## A target in-plane stress for Ga2O3 (R-3c) and the biaxial strain in the (0001) plane that yields it

We vary the biaxial strain in the (0001) plane for Ga2O3 (R-3c). The goal is an in-plane stress of 2.99 GPa, within 0.30 GPa. The calculations use GFN1-xTB in tblite 0.8.0. Only a fixed set of settings is available. These are -1, -0.5, +0.5 and +1 %.

We begin with -0.5 %. This gives -1.50 GPa. The result so far is too low. We know that more stretching needs more tensile stress. So the next run uses +0.5 %. It gives 1.47 GPa.

By a straight line through the last two points, the target lies at about +1.01 %. We run at +1 %, the nearest setting. This gives 2.87 GPa. The tolerance is met. The search took three runs in total.